Using PySCF with PBEsol, we change the biaxial strain in the (111) plane for Li2S (antifluorite) until its minimum direct gap lies within 0.020 eV of 4.187 eV. Calculations are limited to the settings -2.4, -1.2, 0, +1.2 and +2.4 %.

A first calculation at -2.4 % yields 4.298 eV. The first run used an end setting of the range and its result was too high, so only settings on one side remain. The next is -1.2 %, which gives 4.257 eV. From a straight line through the last two points, the target lies at about +0.8 %. At +1.2 %, the nearest available setting, the run gives 4.044 eV. The linear estimate from the last two runs is about -0.4 %, so the next run is at 0 %, the closest available setting: 4.190 eV. That meets the target 4.187 eV within the tolerance. Search complete after four runs.